For Ni3Pb2S2 (R-3m), the biaxial strain in the (0001) plane is varied until the density reaches 8.54 g/cm³, within 0.02 g/cm³. Each value comes from SCAN in VASP. Settings available for runs: -1.5, 0, +1.5 and +3 %. Intermediate values are not covered.

Starting at 0 %, the result is 8.84 g/cm³. So far the result is too high. It is known that stretching a crystal usually lowers its density, so +3 % is the next setting to try. It gives 8.55 g/cm³. This matches the target of 8.54 g/cm³ within tolerance. The search stops after two runs.